# Setting share of Sc replaced by Al to reach a chosen lattice parameter a in YSc5N6 (C2/m)

For YSc5N6 (C2/m), the question is which share of Sc replaced by Al yields a lattice parameter a of 16.747 Å, within 0.060 Å. The answer is sought through PBE calculations performed with VASP. Only the settings 0, 20, 60, 80 and 100 % are accessible to the calculations.

At 0 %, the initial calculation yields 16.852 Å.

An extreme setting was used for the first run, and the resulting value exceeded the target. The remaining settings all lie on one side of it. Of these, 20 % came next and gave 16.709 Å. The value is sufficiently close to the target of 16.747 Å, and the search is complete after two runs.